We sought to identify which of 12 films with (001) faces that contain tungsten has a density of states near the Fermi level of 1.179 states/eV per atom, to within 0.030 states/eV per atom, by calculating the density of states near the Fermi level of one candidate at a time with r2SCAN in the unnamed code.

The mean nearest-neighbour distance of each candidate, as obtained in earlier calculations, appears in the table below.

```
candidate     crystal structure                     film  mean nearest-neighbour distance (Å)
WMoC(001)              P2_12_12                    6.0 Å                                2.075
NbWSi(001)                    –  10 Å, Si at the surface                                2.611
W(001)                      bcc                    8.0 Å                                2.667
WP(001)                    Pnma                   12.5 Å                                2.450
W2MoSi6(001)               C2/m                    4.5 Å                                2.522
TiCu2W(001)                   –   12 Å, W at the surface                                2.586
TiW(001)                 P2_1/m                   15.4 Å                                2.648
NbW2Mo4(001)                  –  10 Å, Nb at the surface                                2.651
W2Mo5(001)                    –  10 Å, Mo at the surface                                2.619
NbW2Mo(001)                   –   9 Å, Nb at the surface                                2.679
Nb2W(001)                I4/mmm                    9.7 Å                                2.745
RuW2Mo4(001)                  –  10 Å, Ru at the surface                                2.612
```

For films with (001) faces that contain tungsten, previous calculations indicate that those with a larger mean nearest-neighbour distance mostly also have a higher density of states near the Fermi level, and the next candidate was chosen on this basis.

We began with NbW2Mo4(001), for which the density of states near the Fermi level was calculated to be 0.755 states/eV per atom. Since the value was too low, Nb2W(001) was calculated next, its mean nearest-neighbour distance of 2.745 Å being larger. The result was 1.197 states/eV per atom. This crystal thus satisfies the target of 1.179 states/eV per atom and concludes the search.